## Search for the share of Hf replaced by In at which HfN (rock salt) reaches a given mean nearest-neighbour distance

Goal: a mean nearest-neighbour distance of 2.2667 Å for HfN (rock salt), within 0.0040 Å, by varying the share of Hf replaced by In. All runs use PET-OMat-S in UPET. Each run must use one of the following settings: 0, 33.3, 66.7 and 100 %.

At 33.3 %, the first calculation gives 2.2802 Å. The value is too high. With only one run the direction is unknown, so the next run probes 100 % and gives 2.3568 Å. Since the last step led away from the target, the search turns to 0 %, which gives 2.2669 Å. This meets the target 2.2667 Å within the tolerance. The search ends here, after three runs.

Each run from this workflow appears below, in the sequence in which it was made.

```
share replaced (%)  mean nearest-neighbour distance (Å)
33.3                                             2.2802
100                                              2.3568
0                                                2.2669
```